**Tuning the mean nearest-neighbour distance of Al4Bi2O9 (Pbam) by biaxial strain in the (001) plane**

The question was at which biaxial strain in the (001) plane the mean nearest-neighbour distance of Al4Bi2O9 (Pbam) reached 1.8464 Å, within 0.0006 Å. I answered it with calculations using PET-MAD-S 1.6 in UPET. The calculations could only be run at -2, -1, 0, +1 and +2 %.

At 0 %, the first result was 1.8535 Å. Since stretching a crystal usually moves its atoms apart and the current value was too high, the next run went to −1 %. That run gave 1.8504 Å.

From a linear estimate based on the last two runs, the target lay at about −2.3 %. I used −2 %, the nearest setting available, and got 1.8462 Å. That was within the tolerance of the target, so the search stopped there.